## Target band gap of HfTiSn2S8 (C2/m): scan over shear strain between [100] and [010]

This search looked for the shear strain between [100] and [010] at which HfTiSn2S8 (C2/m) had a band gap of 0.509 eV, within 0.003 eV. All runs used r2SCAN in GPAW. Only the settings 0, +1.5, +3 and +4.5 % were accessible to the calculations.

A first run was made at 0 %. It gave 0.516 eV. The opening run sat at one end of the range of settings, and its result was too high. That left settings on one side only, and the run at +1.5 % that followed gave 0.508 eV. This was close enough to the target, and we stopped the search at that point.